Calculations with PBE in VASP are used to find the biaxial strain in the (001) plane at which the density of ZrPtSi (half-Heusler) comes to 9.168 g/cm³, within 0.008 g/cm³. Only the settings -1.5, -1, -0.5 and 0 % are available for runs.

The search starts at 0 %, with a result of 9.063 g/cm³.

It is known that stretching a crystal usually lowers its density. As the value obtained so far is too low, the search moves to -0.5 %, and the result there is 9.103 g/cm³.

Drawing a straight line through the two latest points puts the target at roughly -1.31 %. At -1.5 %, the nearest available setting, the result is 9.182 g/cm³.

With the target between the results at -1.5 % and -0.5 %, the next setting is -1 %, inside that range. The result is 9.143 g/cm³.

No setting reaches the target of 9.168 g/cm³. The neighbouring settings -1.5 % and -1 % give results on either side of it, but neither lies within the tolerance. The closer of the two is -1.5 %, with 9.182 g/cm³. A straight line between the two results crosses the target at about -1.32 %.